# Strain along [111] under uniaxial stress as a handle on the volume per atom of PbO2 (Pa-3)

Let's find, for PbO2 (Pa-3), the strain along [111] under uniaxial stress at which the volume per atom is 13.03 Å³, allowing 0.01 Å³ either way. The calculations are done with r2SCAN in VASP. Our options for the calculation are 0, +1, +2 and +3 %. Any answer has to be one of these.

We start at 0 % and get 12.96 Å³. Here is the reasoning. The value is too low, and stretching a crystal usually gives it more volume. Following that, we pick +1 % and get 13.01 Å³. The last step helped, but only partly, so we push on to +2 % and get 13.07 Å³. That leaves us with no match. The neighbours +1 % and +2 % straddle 13.03 Å³ without either meeting the tolerance. Closest is +1 %, with 13.01 Å³. If we just draw a straight line between their results, it reaches 13.03 Å³ around +1.3 %.